Calculations with SevenNet-0 in SevenNet 0.13.0, done one candidate at a time, are used to find which of 13 crystals of space group R3m has a Young's modulus of 49.4 GPa within 4.0 GPa. Known values of the volume per atom from earlier calculations are collected for all candidates here.

\begin{tabular}{lr}
\hline
candidate & volume per atom (Å³) \\
\hline
Li2Mg2PN & 13.918 \\
CdHgTeS & 31.407 \\
LiGaSe2 & 24.172 \\
HgPbTeSe & 38.725 \\
SrEuNF & 18.467 \\
Nb2MnCoSb2 & 17.902 \\
Hf2NiPtGe2 & 18.154 \\
Zn3AlGaO6 & 11.241 \\
In2SbP & 31.383 \\
MgZnCd2O4 & 14.606 \\
Al7Sb2As2P3 & 23.853 \\
Al2In3As4P & 26.338 \\
LiMg2Cd3O8 & 13.157 \\
\hline
\end{tabular}

In earlier results for crystals of space group R3m, crystals whose volume per atom is larger mostly had a lower Young's modulus. The search follows this rule within the family.

In2SbP comes first. Its Young's modulus is 32.1 GPa. Since the result falls short of the target, Al2In3As4P follows, its volume per atom being smaller at 26.338 Å³. The result is 51.3 GPa. This crystal matches the target of 49.4 GPa and is the one that was looked for. The search ends after two runs.